## Searching films with (110) faces for a wanted density of states near the Fermi level

Goal: find a crystal among 8 films with (110) faces with a density of states near the Fermi level of 0.44 states/eV per atom ± 0.03 states/eV per atom. Each candidate gets its own optB88-vdW run in SIESTA.

Here is the mean nearest-neighbour distance for each candidate, taken from earlier calculations.

| candidate | crystal structure | film | mean nearest-neighbour distance (Å) |
|---|---|---|---|
| RhO2(110) | rutile | 9.5 Å | 1.963 |
| CdAg2(110) | Immm | 9.8 Å | 2.951 |
| YSb(110) | rock salt | 6.5 Å | 3.048 |
| NiPtRu2(110) | Pmmm | 6.5 Å | 2.547 |
| IrTe2(110) | C2/m | 9.3 Å | 2.618 |
| CoNiCu(110) | Imm2 | 10.1 Å | 2.445 |
| ZnCu(110) | CsCl type | 10.3 Å | 2.543 |
| TiMoSi2(110) | P2_1/m | 9.2 Å | 2.482 |

Past results on films with (110) faces point one way. A larger mean nearest-neighbour distance usually comes with a lower density of states near the Fermi level, and that helps decide what to try.

I started with CoNiCu(110), which gives a density of states near the Fermi level of 1.18 states/eV per atom. The result is above the target, so the next candidate should have a larger mean nearest-neighbour distance. YSb(110) has 3.048 Å and comes out at 0.44 states/eV per atom. That matches the target of 0.44 states/eV per atom, and the search is done after two runs.